Calculations with PBEsol, run in VASP, are made one candidate at a time to find which of 12 films that contain ruthenium reaches a net spin moment per atom of 0.551 μB, within 0.060 μB. For each candidate, the density of states near the Fermi level is already available from earlier calculations.

| candidate | crystal structure | film | DOS within 0.2 eV of the Fermi level (states/eV per atom) |
|---|---|---|---|
| Co3Ru4(11-20) | R-3m | 6.5 Å | 1.37 |
| Co3Ru3Si3Ge2Pb(100) | – | 14 Å, Pb at the surface | 0.60 |
| Sr2NbRuO6(100) | I4/m | 11.1 Å | 0.32 |
| Al4CoPtRu2(110) | P4/mmm | 4.2 Å | 1.06 |
| Fe5Ru2(110) | – | 14 Å, Ru at the surface | 1.09 |
| LaMnRuSi2(100) | I-4m2 | 8.1 Å | 0.63 |
| Al6Co2NiRu3(10-10) | P-3m1 | 7.1 Å | 0.81 |
| CaRuO3(100) | Pnma | 11.1 Å | 0.65 |
| Nb2Ru3O10(001) | – | 8 Å, Nb at the surface | 0.39 |
| Fe2RuPb(110) | Heusler | 6.5 Å | 1.16 |
| ScTaFeRu(110) | P4mm | 4.4 Å | 1.28 |
| FeRu(001) | Fd-3m | 3.7 Å | 1.43 |

For films that contain ruthenium, earlier results suggest that the density of states near the Fermi level and the net spin moment per atom tend to rise together. Candidates with a higher density of states near the Fermi level are therefore expected to have a larger net spin moment per atom.

1. The first candidate is Al4CoPtRu2(110), and its net spin moment per atom comes out as 0.162 μB.
2. The result lies below the target. The next candidate therefore has a higher density of states near the Fermi level: ScTaFeRu(110), at 1.28 states/eV per atom, which gives 0.309 μB.
3. To bring the value up, the search moves to a higher density of states near the Fermi level. With 1.43 states/eV per atom, FeRu(001) is chosen, and it gives 1.400 μB.
4. Next comes Co3Ru4(11-20), whose density of states near the Fermi level of 1.37 states/eV per atom is closest to the linear estimate of 1.31 states/eV per atom. Its result is 0.576 μB.

This crystal is the one that was looked for, and the search ends here.